Determination of the strain along [010] under uniaxial stress at which ZnCd3Te2Se2 (Cmm2) attains a specified volume per atom

At which strain along [010] under uniaxial stress does the volume per atom of ZnCd3Te2Se2 (Cmm2) come to 29.647 Å³, to within 0.010 Å³? This is answered here by PET-OMAD-S calculations using UPET 0.3.1. Runs are limited to the following settings: -0.75, 0, +0.75 and +1.5 %.

A first calculation is made at +0.75 %, with the result 29.581 Å³.

The current value being too low, the next setting is taken on the side indicated by the fact that stretching a crystal usually gives it more volume. At +1.5 %, 29.644 Å³ is found. Agreement with the target within the tolerance is reached, and the search is closed, two runs having been made.